**The density of Ga2Rh5As (Pbam) as a function of biaxial strain in the (100) plane**

The question here: at what biaxial strain in the (100) plane does the density of Ga2Rh5As (Pbam) reach 10.496 g/cm³, within 0.005 g/cm³? We answer it with MACE-MPA-0 calculations in MACE. Only the settings 0, +0.5, +1 and +1.5 % can actually be computed here.

Starting at 0 %, we obtain 10.567 g/cm³. We are too high at the moment. Recall that stretching a crystal usually lowers its density. Following that, we try +1 % next, which gives 10.495 g/cm³. This lands close enough to 10.496 g/cm³, and we stop.